Target for this series: a volume per atom of 20.564 Å³ for SiGe (Pmma), within 0.040 Å³, by adjusting the biaxial strain in the (010) plane. Calculations are done with PBEsol in GPAW. It should be recorded that runs were possible at -3, -2, -1 and 0 % and at no other settings.

At 0 %, the result was 21.442 Å³. Since the value so far is too high and stretching a crystal usually gives it more volume, the search continued with −2 %. This run gave 20.824 Å³. A straight line through the last two runs reaches the target at about −2.8 %. The nearest available setting, −3 %, gave 20.568 Å³. The result agrees with the target of 20.564 Å³ within the tolerance, so no further runs are needed. The search took three runs.